Which of 10 crystals of space group P6_3/mmc has a density of 5.26 g/cm³, within 0.40 g/cm³? Candidates are calculated one by one, using PBE in CP2K 2026.2. Known values of mean atomic mass for the candidates are as follows.

```
candidate  mean atomic mass (u)
Ta3AlC2                   98.98
BaTaO3                    73.26
ScInO3                    41.55
NaCuSn                    68.42
Cr2GeC                    47.16
SiO2                      20.03
Hf3Pt                    182.64
LuOs2                    185.14
ScGaO3                    32.54
LaTiGe3                   80.93
```

For crystals of space group P6_3/mmc, previous results indicate that the density is mostly higher where the mean atomic mass is higher. The choice of the next candidate follows this trend.

1. The first calculation, for LaTiGe3, yields 6.41 g/cm³.
2. The value exceeds the target. We therefore moved to NaCuSn, whose mean atomic mass is lower at 68.42 u, and obtained 5.41 g/cm³.

That identifies the crystal sought. The search is complete after two runs.